Finding the share of Sb replaced by As that gives MnSb (NiAs type) a target net spin moment per atom

Which share of Sb replaced by As brings the net spin moment per atom of MnSb (NiAs type) to 1.382 μB within 0.010 μB? PW91 runs in GPAW decide it. Before these runs, each structure was relaxed with PBE. The settings are limited to 0, 25, 50, 75 and 100 %.

The first setting, 25 %, gives 1.563 μB.

Too high. A second run at 50 % shows which way to go. It gives 1.471 μB.

A straight line through the last two results points to about 74 %. 75 % is the nearest setting and gives 1.451 μB.

Still short of the target. Continuing to 100 % gives 1.386 μB.

That meets the target of 1.382 μB within tolerance after four runs. Search complete.